## Search over thickness of a film with (110) faces for a target surface energy in Ti2CN (P4/mmm)

Using MACE-MPA-0 in MACE 0.3.16, the thickness of a film with (110) faces is varied until the surface energy of Ti2CN (P4/mmm) lies within 0.002 J/m² of 1.944 J/m². Only the settings 6.4, 8.6, 10.7 and 12.9 Å were available for the runs.

The first run, at 6.4 Å, gives 2.033 J/m². Starting at the edge of the range produced a result that was too high. The search therefore continues on the one remaining side with 8.6 Å, for which the calculation gives 1.965 J/m². Since the value moved toward the target without reaching it, the setting is pushed on to 10.7 Å. The result is 1.948 J/m². The direction was right, the distance not. At 12.9 Å, further on, the result is 1.944 J/m². Here the target of 1.944 J/m² is met within the tolerance, after four runs in total.